Which of 9 crystals of space group Cmmm that contain carbon has a density of 8.30 g/cm³, within 0.20 g/cm³? I worked through them one at a time with PBEsol calculations in VASP 6.6.1.

These are the candidates and their mean atomic mass, which I already had.

| candidate | mean atomic mass (u) |
|---|---|
| Ti4CN3 | 30.69 |
| Zr3HfC4 | 62.53 |
| ZrTi3C4 | 35.36 |
| Hf2Mo2CN | 95.82 |
| Zr4CN3 | 52.37 |
| Ti2CN | 30.44 |
| Zr3HfC2N2 | 63.02 |
| Ti3CN2 | 30.60 |
| Hf4CN3 | 96.00 |

For crystals of space group Cmmm that contain carbon, earlier results show that those with a higher mean atomic mass mostly have a higher density, so I used that to guide the choice. The first candidate is Ti3CN2, and its density comes out as 5.36 g/cm³. The value is too low, so Zr3HfC4 is tried next for its higher mean atomic mass of 62.53 u. It gives 8.23 g/cm³. This crystal is the one I was searching for.